This part asks at which biaxial strain in the (0001) plane the in-plane stress of NbGeC2 (P3m1) comes to -4.412 GPa, with a tolerance of 0.800 GPa. To answer this, calculations were run with r2SCAN in VASP 6.6.1. No settings other than -2, -1, +1 and +2 % can be used in the calculations.

The value at -2 %, the first setting tried, is -8.127 GPa. At this stage the value is too low. Since more stretching needs more tensile stress, the search moved to +1 %, and the calculation there gave 3.667 GPa.

The last two results suggest, using a straight line, that the target lies at about -1.1 %. The run at -1 %, the nearest available setting, gives -3.929 GPa. This meets the target of -4.412 GPa within the tolerance, and the search ends.